Finding the strain along [0001] under uniaxial stress that gives Al2O3 (R-3c) the wanted volume per atom

For Al2O3 (R-3c), I'm looking for the strain along [0001] under uniaxial stress that gives a volume per atom of 8.30 Å³ ± 0.01 Å³, using r2SCAN+D3(BJ) in VASP. Calculations were possible at -3, -2, -1 and 0 %, and at no other settings.

Starting point 0 %, result 8.41 Å³. The value so far is too high. Since stretching a crystal usually gives it more volume, the next run goes to −2 %, which gives 8.30 Å³. Close enough to the target of 8.30 Å³. Done after two runs.